In this section I try to find which of 13 indium-doped crystals has a substitution energy of 3.530 eV to within 0.200 eV, calculating the substitution energy of one candidate after another with SevenNet-l3i5 in SevenNet.

The following table summarises the change in volume per atom of each candidate as known from earlier calculations.

| candidate | crystal structure | defect | change in volume (%) |
|---|---|---|---|
| Cu2ZnSnS4 | I-4 | In-doped, cell of 32 atoms | -0.04 |
| MgHgTeSe | R3m | In-doped, cell of 28 atoms | 0.48 |
| WSiC2 | P3m1 | In-doped, cell of 32 atoms | 2.12 |
| Ba2TaSnO6 | P4/mmm | In-doped, cell of 40 atoms | -0.33 |
| Nb3Al5 | Pmmm | In-doped, cell of 32 atoms | 1.00 |
| SiC | P6_3mc | In-doped, cell of 32 atoms | 3.29 |
| Zn3Al2S6 | R3 | In-doped, cell of 33 atoms | 2.16 |
| TiSi2 | Fddd | In-doped, +2.4% biaxial strain in the (001) plane, cell of 36 atoms | 1.16 |
| W3MoSi8 | Pmmm | In-doped, cell of 24 atoms | 2.98 |
| Ga3SbAs2 | I-4m2 | In-doped, cell of 30 atoms | 1.48 |
| Si6GeC | P3m1 | In-doped, cell of 32 atoms | 0.65 |
| AlN | rock salt | In-doped, cell of 54 atoms | 2.36 |
| Sc3Ta3Al2N2 | Amm2 | In-doped, cell of 30 atoms | 0.78 |

Since earlier results for indium-doped crystals show that a larger change in volume per atom generally comes with a higher substitution energy, this was used as a guide in the search.

1. I started with In-doped WSiC2, and its substitution energy comes out as 2.462 eV.
2. The value is below the target, so the search moves to a candidate with a larger change in volume per atom. This is In-doped W3MoSi8, whose change in volume per atom is 2.98 %, and it gives 2.812 eV.
3. Because the last result is too low, In-doped SiC was taken next, as its change in volume per atom of 3.29 % is larger, and the calculation gives 3.597 eV.

Since this result lies within the tolerance, this crystal is the one being looked for, and the search was complete after three runs.